## Ge2N2O (Cmc2_1): setting the volume per atom by adjusting the biaxial strain in the (010) plane

The question was at which biaxial strain in the (010) plane the volume per atom of Ge2N2O (Cmc2_1) reaches 14.01 Å³, to within 0.05 Å³. I've tried to answer it with PBE calculations in GPAW. I should mention that I'm limited to -3, -2, -1 and 0 %, and runs at any other setting aren't possible.

I started at 0 %, which gave 14.37 Å³. Because stretching a crystal usually gives it more volume, a value that is too high tells you which side of the range to search. I therefore went to -1 % and got 14.14 Å³.

A straight line through the last two runs reaches the target at about -1.6 %. The nearest available setting is -2 %, which gave 13.91 Å³. None of the available settings gets within the tolerance. The target of 14.01 Å³ sits between the results for -2 % and -1 %, adjacent settings, and the better of them is -2 % with 13.91 Å³. A linear interpolation suggests the target would be reached at about -1.6 %.